Out of 12 point defects in crystals that contain iodine, I wanted one whose maximum gap near the Fermi level came to 0.90 eV within 0.08 eV. I ran PBE calculations in VASP 6.6.1, one candidate after another. Values of distance to the site's neighbours for all candidates were available from earlier calculations, as follows:

| candidate | crystal structure | defect | mean distance to neighbours (Å) |
|---|---|---|---|
| K2IBr | P4/mmm | Te-doped, cell of 32 atoms | 3.687 |
| MgI2O6 | P2_1 | 4.17% F | 1.979 |
| In2IBr | Amm2 | Se-doped, cell of 24 atoms | 2.785 |
| ScTeI | – | 25% Sb, sheet | 2.910 |
| LiGaAsI | R3m | 25% Cd | 2.848 |
| InTeI | – | 25% Sb, sheet | 2.953 |
| Cs2SnI6 | Fm-3m | Ti-doped, cell of 36 atoms | 2.779 |
| CdI2 | – | Ga-doped, sheet, cell of 36 atoms | 3.022 |
| TlI | rock salt | S-doped, cell of 32 atoms | 3.084 |
| Sr2H3I | P-3m1 | Te-doped, cell of 24 atoms | 3.796 |
| Na3ICl2 | P-3m1 | Se-doped, +2.4% biaxial strain in the (0001) plane, cell of 24 atoms | 3.088 |
| Cu5AgI6 | Pm | 16.7% Te | 2.570 |

For point defects in crystals that contain iodine, a larger distance to the site's neighbours had mostly gone with a larger maximum gap near the Fermi level in earlier results. I chose candidates with that in mind.

My first pick was S-doped TlI, with a result of 1.93 eV.

Too high, so I moved to a smaller distance to the site's neighbours and tried Cu5AgI6 with 16.7% Te, whose distance to the site's neighbours is 2.570 Å. The result was 0.90 eV.

With this crystal inside the tolerance, the search was complete after two runs.